**Screening films with (100) faces for a chosen minimum direct gap**

I looked for a crystal among 14 films with (100) faces whose minimum direct gap is 1.900 eV to within 0.090 eV, computing one at a time with PBE in GPAW 26.7.0.

Here are the candidates with their mean nearest-neighbour distance, taken from earlier calculations:

```
candidate        crystal structure                    film  mean nearest-neighbour distance (Å)
GaAlAs2(100)                 P-4m2                  14.3 Å                               2.4756
Li3PSe4(100)                 I-42m                   6.0 Å                               2.3161
KAlF4(100)                   I-4m2                  18.3 Å                               1.8885
Zr2Ti2SeO7(100)                  –  8 Å, Se at the surface                               1.9702
NaZnSb(100)                 P4/nmm                   4.5 Å                               2.7947
Sr2HfSnO6(100)                I4/m                  11.5 Å                               2.1374
Cd5Te2Se3(100)                Imm2                   4.5 Å                               2.6384
NbCuO3(100)                   C2/m                   7.6 Å                               1.8515
AlGa2As3(100)                I-4m2                   4.1 Å                               2.4303
CuBiTeO(100)                P4/nmm                   8.1 Å                               2.3508
ZnCd2S3(100)                 I-4m2                   6.1 Å                               2.4215
GaInSbAs(100)                 Pmm2                   6.6 Å                               2.6448
GaTlTeSe(100)               P4/mbm                   8.5 Å                               2.7173
TeSe(100)                       C2                  16.5 Å                               2.5605
```

For films with (100) faces, previous calculations show mean nearest-neighbour distance and minimum direct gap mostly moving in opposite directions: a larger mean nearest-neighbour distance, a smaller minimum direct gap. The choice follows from that.

First up: ZnCd2S3(100), giving 1.792 eV. Too low. A smaller mean nearest-neighbour distance should help, so the next candidate is CuBiTeO(100), with a mean nearest-neighbour distance of 2.3508 Å. It gives 0.268 eV. The result of CuBiTeO(100) moved away from the target, so the mean nearest-neighbour distance is only part of the picture. As the value fell short of the target, Zr2Ti2SeO7(100), whose mean nearest-neighbour distance is smaller at 1.9702 Å, was calculated next and gave 2.489 eV. Joining the last two results by a straight line, the target falls at a mean nearest-neighbour distance of about 2.0711 Å. Next is Sr2HfSnO6(100), at 2.1374 Å: 2.690 eV. That went against the rule of thumb: Sr2HfSnO6(100) is further from the target, so more than the mean nearest-neighbour distance matters. Since the value is too high, the next candidate is Li3PSe4(100), whose mean nearest-neighbour distance is larger (2.3161 Å). Result: 1.950 eV. It matches 1.900 eV, which ends the search after five runs.